Aim: to find which of 13 crystals that contain sulfur has a minimum direct gap of 1.225 eV, within 0.100 eV. The minimum direct gap is calculated with LDA in GPAW, one candidate at a time. Geometries were taken from a prior relaxation with PBEsol.

Known mean atomic mass of the candidates:

```
candidate     structure  mean atomic mass (u)
K2SnAs2S6           P-3                 49.01
CdSO4            Pmn2_1                 34.74
ZrS2             Pca2_1                 51.78
MgZn2SeS2         I-4m2                 49.69
Sc2Cu2SeS3           C2                 49.02
BaPbS2             R-3m                102.16
AlGa2InS6            Cm                 47.36
Pb8Te7S            Pmmm                161.43
CdSO4              Cmcm                 34.74
GeS                 R3m                 52.34
Zn4Te2SeS            Cm                 78.47
NaAg3S2            Ibam                 68.45
Zn8Cd2TeSeS8         Pm                 60.55
```

Earlier results for crystals that contain sulfur show that those with a higher mean atomic mass mostly have a smaller minimum direct gap. This guides the choice of candidates.

The first candidate is Zn8Cd2TeSeS8, and its minimum direct gap comes out at 0.463 eV.

Since the value lies below the target, CdSO4 (Pmn2_1) is chosen for its lower mean atomic mass of 34.74 u. Its result is 3.416 eV.

The last two results, taken on a straight line, point to a mean atomic mass of about 53.89 u. The next candidate is therefore GeS (52.34 u), giving 0.310 eV.

On a linear estimate the target corresponds to a mean atomic mass of about 47.16 u. Among those left, AlGa2InS6 lies closest with 47.36 u. Its result is 1.283 eV.

That identifies the crystal in question, and the search stops here.